Finding the share of Os replaced by Ru that gives TiOs (CsCl type) a chosen mean nearest-neighbour distance

Our goal: tune the share of Os replaced by Ru until the mean nearest-neighbour distance of TiOs (CsCl type) comes to 2.653 Å, to within 0.001 Å. Each run is a TPSS calculation done in VASP 6.6.1. The settings we can run are 0, 33.3, 66.7 and 100 %, and those are the only ones available to us.

At 33.3 %, our first calculation comes out at 2.660 Å. The result is too high, and we need a second point to know which way to move. At 0 % we get 2.666 Å. The linear estimate from the last two runs is about 72 %. We take 66.7 %, the nearest setting we have, which gives 2.657 Å. From the last two runs, a linear estimate says about 96 %. We go to 100 %, as close as we can get, and the result is 2.653 Å. That is within the tolerance, and the search stops after four runs.